# Screening crystals of two elements for a target longitudinal speed of sound

Target: a longitudinal speed of sound of 4.865 km/s, within 0.100 km/s, among 12 crystals of two elements. Candidates are computed in turn with PET-OMat-S in UPET.

Earlier calculations give the volume per atom of each candidate:

```
candidate,structure,volume per atom (Å³)
CoCu,NiAs type,11.32
RhRu3,Cu3Au type,13.84
Ni4Pt3,C2/m,13.08
ScSe,rock salt,20.59
CrSi2,I4/mmm,11.96
Sc2Se3,Immm,24.76
TiCu,CsCl type,14.55
TaW7,P2/m,16.38
WN2,P-6m2,9.71
Si5Pb3,Pmm2,27.53
ScCr2,P6_3/mmc,14.86
RhRu3,Imm2,13.83
```

Earlier results for crystals of two elements show that a larger volume per atom mostly goes with a lower longitudinal speed of sound, which guides the choice.

First candidate: CrSi2, with a longitudinal speed of sound of 9.072 km/s.

This is too high. The next candidate should have a larger volume per atom. Si5Pb3, at 27.53 Å³, gives 3.329 km/s.

From the last two results, a straight line points to a volume per atom near 23.37 Å³. Sc2Se3 is nearest among those left, with 24.76 Å³, and gives 4.321 km/s.

The result is too low. Next comes ScSe, whose volume per atom is smaller (20.59 Å³). It gives 4.926 km/s.

This is the crystal that was wanted, and the search ends.